**Picking from crystals of space group P2_1/c by minimum direct gap**

The aim is a crystal with a minimum direct gap of 1.861 eV, within 0.100 eV, chosen from 14 crystals of space group P2_1/c. Candidates are calculated one by one with HSE06+D3(BJ) in the unnamed code.

I start from the mean nearest-neighbour distance of the candidates, which is known from earlier calculations:

```
candidate,mean nearest-neighbour distance (Å)
ZnH6C2,1.18
TeH3C4,1.24
As2TeH4C,1.59
H3C4S,1.19
CdH6C2,1.21
H3C4O,1.15
ZnH10C10Br4N2,1.34
HC5SIO,1.39
HC2,1.19
ZnH10C10N2F4,1.22
TeH4CN2,1.19
HgH6C2,1.20
H3C8NOF2,1.22
MgH6C2,1.21
```

Earlier results for crystals of space group P2_1/c show that those with a larger mean nearest-neighbour distance mostly have a smaller minimum direct gap. I use this to guide my choice. For CdH6C2, the first candidate, I find 5.022 eV. That is too high, so I turn to a crystal with a larger mean nearest-neighbour distance: HC5SIO, at 1.39 Å. It gives 1.792 eV. This is near enough to 1.861 eV, and I take this crystal as the one sought.